Among 8 crystals of the WC type, we look for a lattice parameter c of 2.827 Å. Anything within 0.030 Å will do. The lattice parameter c comes from GFN1-xTB calculations in tblite, done for one candidate after another. Each candidate's mean atomic mass is known in advance. The table gives it:

```json
[
  {"candidate": "TiSe", "mean atomic mass (u)": 63},
  {"candidate": "TiS", "mean atomic mass (u)": 40},
  {"candidate": "TiC", "mean atomic mass (u)": 30},
  {"candidate": "InP", "mean atomic mass (u)": 73},
  {"candidate": "GeC", "mean atomic mass (u)": 42},
  {"candidate": "BP", "mean atomic mass (u)": 21},
  {"candidate": "VC", "mean atomic mass (u)": 31},
  {"candidate": "BN", "mean atomic mass (u)": 12}
]
```

Among crystals of the WC type, a higher mean atomic mass mostly goes with a larger lattice parameter c. This guides our choice.

We begin with InP. Its calculated lattice parameter c is 3.400 Å.

Since the value exceeds the target, the next candidate should have a lower mean atomic mass. This is GeC, at 42 u, which yields 2.811 Å.

We have found the crystal we were looking for. The search is over.